The task: among 11 crystals that contain lanthanum, find one with a mean nearest-neighbour distance of 2.2262 Å, give or take 0.0300 Å. Each candidate is calculated separately with SevenNet-0, using SevenNet. For every candidate the mean atomic mass is already known. Here it is:

\begin{tabular}{lrr}
\hline
candidate & structure & mean atomic mass (u) \\
\hline
LaYTa2O8 & Cm & 59.81 \\
LaScAl2O6 & Imm2 & 33.38 \\
RbLaSn2O6 & P4/mmm & 55.78 \\
LiLa3In4 & I4mm & 110.37 \\
La2InNi2 & P4/mbm & 102.01 \\
La2WO6 & P2\_12\_12\_1 & 61.96 \\
La2NbVO8 & I-4 & 45.80 \\
LaFeO3 & R-3c & 48.55 \\
La2LuY3O9 & P3m1 & 57.57 \\
SrLa2Sn3O9 & P-3m1 & 57.70 \\
La2LuYO6 & P3m1 & 63.77 \\
\hline
\end{tabular}

Earlier results for crystals that contain lanthanum show that those with a higher mean atomic mass mostly have a larger mean nearest-neighbour distance. We use this to guide the choice.

Our first calculation is for LiLa3In4, and it gives a mean nearest-neighbour distance of 3.1983 Å. Too high a result points to a lower mean atomic mass, and RbLaSn2O6, at 55.78 u, is calculated next, yielding 2.2178 Å. So this crystal is the one we were looking for.